Goal: find, among 12 crystals that contain gold, a crystal with an entropy at 298 K of 39.33 J/(K·mol of atoms), within 0.40 J/(K·mol of atoms). We run PBEsol in VASP 6.6.1 on one candidate at a time.

Here's the mean atomic mass of each candidate, which we already know:

```json
[
  {"candidate": "Mg4Ag3Au", "structure": "Im-3m", "mean atomic mass (u)": 77.22},
  {"candidate": "InAuO2", "structure": "P6_3/mmc", "mean atomic mass (u)": 85.95},
  {"candidate": "CuAuSn", "structure": "I4/mmm", "mean atomic mass (u)": 126.41},
  {"candidate": "CsAu3Se2", "structure": "P-3m1", "mean atomic mass (u)": 146.96},
  {"candidate": "CaAuAs", "structure": "half-Heusler", "mean atomic mass (u)": 103.99},
  {"candidate": "SrAu2Si2", "structure": "I4/mmm", "mean atomic mass (u)": 107.55},
  {"candidate": "HfZnAu2", "structure": "Heusler", "mean atomic mass (u)": 159.45},
  {"candidate": "Al3Ga5Au4", "structure": "P-43m", "mean atomic mass (u)": 101.45},
  {"candidate": "HfAu", "structure": "P4/nmm", "mean atomic mass (u)": 187.73},
  {"candidate": "MgAuSb", "structure": "half-Heusler", "mean atomic mass (u)": 114.35},
  {"candidate": "Mg4Ag3AuSb4", "structure": "P-43m", "mean atomic mass (u)": 92.07},
  {"candidate": "LaAuSb2", "structure": "P4/nmm", "mean atomic mass (u)": 144.85}
]
```

Looking at earlier results for crystals that contain gold, we see that a higher mean atomic mass usually comes with a higher entropy at 298 K. That tells us where to look.

First up is HfZnAu2: 47.95 J/(K·mol of atoms). The value being too high, the search turns to MgAuSb, which has a lower mean atomic mass (114.35 u). Its calculated value is 39.61 J/(K·mol of atoms). This one meets the target of 39.33 J/(K·mol of atoms) within the tolerance, which makes it the crystal we were after.